I want to find which of the 8 crystals of space group Amm2 reaches a mean nearest-neighbour distance of 2.1287 Å, within 0.0300 Å. To answer this I calculate one candidate at a time with PBEsol in VASP. The mean atomic mass of each candidate is known in advance, as listed here.

| candidate | mean atomic mass (u) |
|---|---|
| KYSn2O6 | 46.14 |
| Cd3HgTeSeS2 | 101.06 |
| BaGeO3 | 51.59 |
| KZr2BiO6 | 52.65 |
| In4Ag3 | 111.84 |
| CoNi5Si2Ge | 53.47 |
| Cu3Au3Sn2 | 127.37 |
| ScB3N4 | 16.68 |

For crystals of space group Amm2, earlier results link a higher mean atomic mass to a larger mean nearest-neighbour distance in most cases. That guided which candidate I took.

I began with ScB3N4. Its mean nearest-neighbour distance comes out as 1.5889 Å. The value lies below the target, which points to a higher mean atomic mass. The next candidate is CoNi5Si2Ge, with 53.47 u, and it yields 2.3306 Å. A straight line through the last two results puts the target at a mean atomic mass of about 43.46 u. Of the remaining candidates, KYSn2O6 comes nearest (46.14 u), and it gives 2.1323 Å. That matches the target of 2.1287 Å, and the search ends after three runs.